**The volume per atom of LiC6 (P6/mmm) as a function of biaxial strain in the (0001) plane**

We search for the biaxial strain in the (0001) plane that brings the volume per atom of LiC6 (P6/mmm) to 7.9 Å³ within 0.1 Å³, using PBEsol in GPAW. Runs are available at -3, -1.5, 0, +1.5 and +3 % and at no other setting.

A first calculation at 0 % gives 8.4 Å³.

It is known that stretching a crystal usually gives it more volume. As the present result is too high, the search continues with −1.5 % and finds 8.2 Å³.

A straight line through the last two runs reaches the target at about −3.7 %. The nearest available setting, −3 %, gives 7.9 Å³.

This falls inside the tolerance, and no further run is needed.